Selecting from crystals of space group Cm by band gap

Goal: among 13 crystals of space group Cm, find one with a band gap of 4.228 eV within 0.100 eV. Each candidate is calculated in turn with r2SCAN using VASP. Before the calculations, each structure was relaxed with LDA. Known values of mean atomic mass for the candidates are as follows.

```json
[
  {"candidate": "ScAl4InN6", "mean atomic mass (u)": 29},
  {"candidate": "Al2Cd3SiO8", "mean atomic mass (u)": 39},
  {"candidate": "In2Cd3SiO8", "mean atomic mass (u)": 52},
  {"candidate": "Ga3B3Sb5As", "mean atomic mass (u)": 77},
  {"candidate": "Si7Ge8C", "mean atomic mass (u)": 49},
  {"candidate": "Ga2Cd3SiO8", "mean atomic mass (u)": 45},
  {"candidate": "GaIn2P3", "mean atomic mass (u)": 65},
  {"candidate": "Al2SbP", "mean atomic mass (u)": 52},
  {"candidate": "Si5Ge3Sn4", "mean atomic mass (u)": 69},
  {"candidate": "WSiGe", "mean atomic mass (u)": 95},
  {"candidate": "AlGa3AsPN2", "mean atomic mass (u)": 46},
  {"candidate": "Na4SiGeO6", "mean atomic mass (u)": 24},
  {"candidate": "Ge2Sb2Se5", "mean atomic mass (u)": 87}
]
```

For crystals of space group Cm, a higher mean atomic mass has mostly gone with a smaller band gap in earlier results. The choice is guided by that. For Ge2Sb2Se5, the first candidate, the band gap is 0.000 eV. That is too low, so a crystal with a lower mean atomic mass is next: Na4SiGeO6, whose mean atomic mass is 24 u. It gives 4.209 eV. This crystal is the one sought, matching 4.228 eV. The search ends after two runs.